Setting the band gap of HfSiO4 (Fmmm) by biaxial strain in the (100) plane

The goal is the biaxial strain in the (100) plane at which HfSiO4 (Fmmm) has a band gap of 4.68 eV, to within 0.03 eV. Each run uses LDA in SIESTA. PBEsol was used for the relaxation that preceded these calculations. Calculations can be done for -1.2, 0, +1.2 and +2.4 % and for no other setting.

We start at 0 % and get 4.49 eV. This is too low. With a single run the direction is unknown, so we test +2.4 % and get 4.03 eV. By a linear estimate, the target lies at about -1.0 %. The closest available setting is -1.2 %, and it gives 4.67 eV. That is within the tolerance, so no further run is needed. Total: three runs.

Below is every run so far, listed in order of execution.

| strain (%) | band gap (eV) |
|---|---|
| 0 | 4.49 |
| 2.4 | 4.03 |
| -1.2 | 4.67 |